The question here is which of 8 crystals of three elements has a mean nearest-neighbour distance of 2.77 Å, within 0.03 Å, where the mean nearest-neighbour distance is calculated with PET-OMat-S in UPET 0.3.1 one candidate at a time.

We already have the mean atomic mass for all candidates, and it is listed here.

```
candidate         structure  mean atomic mass (u)
LiMnS2                 R-3m                    31
PdRuSi2              P4/mmm                    66
LiAlTe2                P3m1                    72
VCrO4                  Cmcm                    28
GeSnN2                  R3m                    55
NdNiO3     cubic perovskite                    50
TiAl2Ag               P-6m2                    52
K2PbBi3                R-3m                   152
```

The choice is guided by a pattern seen in earlier results for crystals of three elements: a higher mean atomic mass mostly comes with a larger mean nearest-neighbour distance. The search begins with GeSnN2, at 1.97 Å. Below target. A candidate with a higher mean atomic mass is taken: LiAlTe2, mean atomic mass = 72 u, giving 2.78 Å. Since the result agrees with the target value, 2.77 Å, within the tolerance, this is the crystal we wanted.